We seek, among 11 crystals that contain cobalt, a crystal with a density of states near the Fermi level of 0.31 states/eV per atom to within 0.03 states/eV per atom. Each candidate is calculated in turn with PBE, using GPAW 26.7.0. For each of the candidates, the mean nearest-neighbour distance has been determined in previous calculations. The values are as follows.

```
candidate	structure	mean nearest-neighbour distance (Å)
Ta2Co3Ag	R-3m	2.5823
MnCoTe	half-Heusler	2.5350
CoAg2Ru	Heusler	2.7166
Fe4Co3Pt	Cmmm	2.4828
MnCo2RuGe2	P-3m1	2.4748
FeCo3	Cu3Au type	2.5124
CoPt2Si6	Immm	2.3725
NbCo6Mo	P4/mmm	2.5309
TaCoSi2Ge2	R3m	2.3937
Fe2CoAg	Pmmm	2.4907
CoNi2Pt2Si4	P3m1	2.3100
```

The candidates are chosen with a rule drawn from earlier results for crystals that contain cobalt, in which those with a larger mean nearest-neighbour distance have mostly shown a higher density of states near the Fermi level.

A first calculation, for Fe2CoAg, gives 0.72 states/eV per atom.

As the last result is too high, we move to CoPt2Si6, whose mean nearest-neighbour distance is smaller at 2.3725 Å, and obtain 0.18 states/eV per atom.

Taking the last two results as lying on a straight line, one expects the target near a mean nearest-neighbour distance of 2.4010 Å. We therefore calculate TaCoSi2Ge2, whose mean nearest-neighbour distance of 2.3937 Å is the closest left, and obtain 0.37 states/eV per atom.

The search ends after three runs without a crystal that meets the requirement. Both the values obtained and the guiding rule indicate that a mean nearest-neighbour distance between 2.3725 Å and 2.3937 Å would be needed, yet no untried candidate has a mean nearest-neighbour distance in that range. Of the crystals examined, TaCoSi2Ge2 came nearest, with 0.37 states/eV per atom.